Finding the pressure that gives InGaZnO4 (R3m) a wanted band gap

Question: what pressure gives InGaZnO4 (R3m) a band gap of 1.839 eV, within 0.010 eV? Runs at several settings with r2SCAN+D3(BJ)-ATM in the unnamed plane-wave code answer it. Only the following settings can be run: 0, 2.5, 5 and 10 GPa.

At 10 GPa the result is 1.982 eV. Next run: 5 GPa, which gives 1.890 eV. It was chosen because the first run used a setting at one end of the range and gave too high a value, so all remaining candidates lie on one side. A straight line through the last two runs reaches the target at about 2.2 GPa. The nearest available setting is 2.5 GPa, which gives 1.841 eV. Since this lies within the tolerance, the setting is accepted and the search ends.

All runs from this search are collected below in the order they were carried out.

| pressure (GPa) | band gap (eV) |
|---|---|
| 10 | 1.982 |
| 5 | 1.890 |
| 2.5 | 1.841 |